We are given 9 crystals of four elements and wish to find one whose maximum zone-centre phonon frequency without LO shift lies within 10 cm⁻¹ of 342 cm⁻¹. The maximum zone-centre phonon frequency without LO shift is computed for a single candidate at a time, with MACE-MPA-0 in MACE.

We begin with the volume per atom of each candidate, known from previous calculations and set out below.

| candidate | volume per atom (Å³) |
|---|---|
| KYHf2S6 (Amm2) | 24.9 |
| Ti2CoNiO6 (R3) | 10.6 |
| Sr2TiGeO6 (Fm-3m) | 11.8 |
| NbW2CN2 (Pm) | 11.2 |
| In2NiCuAg4 (Pmm2) | 17.2 |
| Nb2WCN2 (P3m1) | 10.7 |
| Ta2NbCN2 (Amm2) | 11.6 |
| AlIn2Sb2N (I-4m2) | 26.1 |
| Hf2WMoSi8 (C222) | 14.8 |

We are guided by earlier results for crystals of four elements: within this group, a larger volume per atom mostly goes with a lower maximum zone-centre phonon frequency without LO shift.

Take KYHf2S6 first. Its calculated maximum zone-centre phonon frequency without LO shift is 406 cm⁻¹. That is too high, so we turn to a crystal with a larger volume per atom: AlIn2Sb2N, whose volume per atom is 26.1 Å³. It gives 346 cm⁻¹. This crystal is therefore the one we wanted, found after two runs.